For La2Hf2O7 (Fd-3m), we look for the share of Hf replaced by Ti that brings the mean nearest-neighbour distance to 2.1393 Å, allowing a tolerance of 0.0040 Å. Each run is a calculation with PBEsol in Quantum ESPRESSO 7.5. We should keep in mind that runs can only be made at the following settings: 0, 25, 50, 75 and 100 %.

The first run, at 100 %, gives 2.0518 Å. The first run used a setting at one end of the available range, and its value came out too low. Only settings on one side remain, so the next run uses 50 %. It gives 2.0785 Å. We are closer, though not yet there. Continuing to 0 %, we find 2.1410 Å. This is within the tolerance, and the search is complete after three runs.

The table below lists every run described above, in the order in which they were made.

| share replaced (%) | mean nearest-neighbour distance (Å) |
|---|---|
| 100 | 2.0518 |
| 50 | 2.0785 |
| 0 | 2.1410 |